### Finding the pressure that gives YGaIn2N4 (Pm) a chosen effective hole mass

We seek the pressure at which YGaIn2N4 (Pm) has an effective hole mass of 1.866 mₑ, within 0.009 mₑ. The calculations use PBEsol in VASP 6.6.1. Only the following settings can be computed: 0, 1.5, 3 and 6 GPa.

The first run is at 6 GPa. It gives 1.733 mₑ. An extreme setting was tried first. The value there is too low. Only one direction is left open. Setting 3 GPa is run next. It yields 1.818 mₑ. Draw a straight line through the last two points. It meets the target near 1.3 GPa. At 1.5 GPa, the closest setting, we get 1.862 mₑ. The target of 1.866 mₑ is met within the tolerance. The search stops here.